### ReMoS4 (single layer): adjusting the biaxial strain in its plane to match a given density of states near the Fermi level

In this exercise we ask at which biaxial strain in its plane the density of states near the Fermi level of ReMoS4 (single layer) reaches 0.460 states/eV per atom, within 0.010 states/eV per atom. We answer it with r2SCAN calculations in GPAW. Keep in mind that results can be obtained for 0, +1.5, +3 and +4.5 % only, so those are the settings we can check.

Our first try is at 0 %, and it comes out at 0.561 states/eV per atom. We began at one end of the range and got a value above the target. The search can only continue in one direction now. Trying +3 % gives 0.362 states/eV per atom. A straight line through the last two runs reaches the target at about +1.5 %. The nearest available setting is +1.5 %, and it gives 0.460 states/eV per atom. That is within the tolerance of the target, so no further runs are needed.